# A screen of crystals of space group C2 for a chosen band gap

Using LDA in the unnamed code, we calculate the band gap of 8 crystals of space group C2 one by one until a value of 1.227 eV, within 0.100 eV, is found. For each candidate, the formation energy from earlier calculations is given in the table below.

| candidate | formation energy (eV/atom) |
|---|---|
| LaScTaNbO8 | −3.4460 |
| LaNb2AlO8 | −3.1575 |
| Mg5CdTe6 | −0.7377 |
| LaScTa2O8 | −3.4895 |
| YScAl3GaN6 | −1.4397 |
| Li2S3N2O3 | −0.6765 |
| Mg2ZnCd2HgTe6 | −0.4823 |
| Li2SN2O5 | −1.0740 |

Earlier results for crystals of space group C2 show a tendency for the band gap to be smaller when the formation energy is higher. This is used to guide the selection.

The search begins with LaNb2AlO8. Its band gap is 3.035 eV.

Because this is too high, the search moves to YScAl3GaN6, a crystal with a higher formation energy of −1.4397 eV/atom. Its result is 1.638 eV.

A straight line through the last two results puts the target at a formation energy of about −0.9343 eV/atom. Of the crystals left, Li2SN2O5 comes nearest, with −1.0740 eV/atom, and gives 1.196 eV.

This crystal is therefore the one that was sought, and the search ends after three runs.